Using PET-OMat-S in UPET 0.3.1, we look for the pressure at which the volume per atom of CaCo2SnO6 (R32) equals 10.12 Å³ to within 0.03 Å³. Keep in mind that calculations are available only at 0, 3, 6 and 9 GPa, so the answer has to be one of these settings.

Starting at 9 GPa, we find 9.75 Å³. So far the result is too low. Recall that pressure lowers the volume per atom. Following that, we try 6 GPa next and obtain 9.92 Å³. A linear estimate from the last two points puts the target near 2.5 GPa. We take the closest setting, 3 GPa, and obtain 10.11 Å³. The target is met within the tolerance, and the search is complete.